Calculations with PBE in the unnamed code, performed for one candidate at a time, were used to find which of 8 crystals with the half-Heusler structure has a maximum zone-centre phonon frequency without LO shift of 257.23 cm⁻¹, within 4.00 cm⁻¹. For every candidate, the mean atomic mass is available beforehand, as listed below.

```
candidate  mean atomic mass (u)
NbFeSb                     90.2
LuPtBi                    193.0
VFeSb                      76.2
TiPtSi                     90.3
HfPtSi                    133.9
CeTeO                      94.6
ZrPtSi                    104.8
CeSeO                      78.4
```

Among crystals with the half-Heusler structure, a higher mean atomic mass has mostly gone with a lower maximum zone-centre phonon frequency without LO shift in earlier results. The search was guided by this relation.

Starting with TiPtSi, we obtain a maximum zone-centre phonon frequency without LO shift of 280.92 cm⁻¹. Next, ZrPtSi was chosen for its higher mean atomic mass of 104.8 u, since the previous value was too high. It yields 253.44 cm⁻¹. No other candidates were needed, because this crystal meets the target of 257.23 cm⁻¹ within the tolerance.